The question was which of 11 crystals that contain magnesium had a band gap of 2.8 eV, within 0.1 eV. It was answered by PW91 calculations in GPAW 26.7.0, one candidate after another. The crystal structures had been relaxed with PBEsol before these calculations. The following table lists the mean atomic mass of each candidate, which was known before any calculation.

```
candidate,mean atomic mass (u)
Mg4SiSnO8 (C2/m),26.6
MgCdPt4 (P-6),152.8
Y2MgGeSb (Pmc2_1),79.3
MgGeO2 (R-3m),32.2
Mg3CdO4 (P-43m),31.2
MgZn2Se3 (I-4m2),65.3
MgH2SeO5 (C2/c),20.6
MgMoO3 (Cmcm),33.7
MgTeH2O5 (C2/c),26.0
Mg3Zn3Se2S4 (R3),46.3
Mg4TeS3 (P3m1),40.1
```

Earlier results for crystals that contain magnesium showed that those with a higher mean atomic mass mostly had a smaller band gap. This guided the choice of candidates. The search began with MgCdPt4, whose band gap came out as 0.0 eV. The value fell short of the target, so the search moved to a lower mean atomic mass, taking Y2MgGeSb (79.3 u). It gave 0.0 eV. To raise the value, a lower mean atomic mass was needed. MgH2SeO5, with a mean atomic mass of 20.6 u, came next and gave 3.8 eV. From the last two results, a straight line pointed to a mean atomic mass of about 36.0 u. The remaining crystal closest to this was MgMoO3, with 33.7 u. Its result was 0.0 eV. The straight line through the two latest results met the target at a mean atomic mass of about 24.0 u, and MgTeH2O5, at 26.0 u, was the nearest candidate left. It gave 2.5 eV. The search ended without a match. Based on the results obtained and the rule that guided the search, the wanted crystal was expected to have a mean atomic mass between 20.6 u and 26.0 u, but none of the untried candidates fell in that range. The closest result was that of MgTeH2O5, at 2.5 eV.